Among 11 films that contain carbon, the aim is one with an ionisation energy of 5.748 eV, give or take 0.060 eV. The ionisation energy is calculated with r2SCAN in the unnamed plane-wave code for one candidate after another. Earlier calculations already give the band gap of each candidate, as the table shows.

| candidate | crystal structure | film | band gap (eV) |
|---|---|---|---|
| Mg2C(111) | antifluorite | 12.5 Å | 1.005 |
| TaC(110) | zinc blende | 6.8 Å | 0.284 |
| Al4C3(11-20) | R-3m | 5.0 Å | 0.484 |
| WMoSi2C4(11-20) | P3m1 | 4.6 Å | 0.290 |
| MgCN2(11-20) | P6_3/mmc | 6.5 Å | 3.876 |
| GeSn3C2(11-20) | P3m1 | 3.8 Å | 0.822 |
| Al2CS(11-20) | R3m | 10.4 Å | 1.232 |
| ZnCN2(110) | I-42d | 15.5 Å | 3.407 |
| TiSiC2(11-20) | P3m1 | 6.4 Å | 1.067 |
| SiC2(11-20) | P3m1 | 5.9 Å | 0.563 |
| Hf2CN4(10-11) | P-3m1 | 14.2 Å | 2.985 |

For films that contain carbon, earlier calculations suggest that the ionisation energy is mostly higher when the band gap is larger. The choice of candidates follows that trend. First up is Al2CS(11-20), with a result of 4.822 eV. To bring the value up, a crystal with a larger band gap is chosen: Hf2CN4(10-11), at 2.985 eV. It gives 5.745 eV. That matches the target of 5.748 eV, so this crystal is the one sought.